**Crystals of space group Pa-3 that contain tellurium: locating a crystal with a prescribed shear modulus**

Among 9 crystals of space group Pa-3 that contain tellurium, the aim was to find one with a shear modulus of 15 GPa within 3 GPa. The shear modulus was calculated for one candidate at a time with PBEsol in VASP. Previously calculated values of the mean nearest-neighbour distance for the candidates are summarised below.

\begin{tabular}{lr}
\hline
candidate & mean nearest-neighbour distance (Å) \\
\hline
RuTe2 & 2.6371 \\
NiTe2 & 2.5992 \\
CdTe2 & 2.8380 \\
MgTe2 & 2.8220 \\
FeTe2 & 2.5484 \\
PdTe2 & 2.7157 \\
OsTe2 & 2.6450 \\
RhTe2 & 2.6520 \\
PtTe2 & 2.7130 \\
\hline
\end{tabular}

The choice was guided by earlier results for crystals of space group Pa-3 that contain tellurium, in which a larger mean nearest-neighbour distance mostly went with a lower shear modulus.

The search began with FeTe2, which gave 90 GPa. As the last result was too high, the search moved to a larger mean nearest-neighbour distance and took MgTe2 (2.8220 Å), giving 23 GPa. The next candidate, CdTe2, was chosen for its larger mean nearest-neighbour distance of 2.8380 Å, because the previous value was too high. It gave 15 GPa. This crystal was therefore the one sought, and the search ended.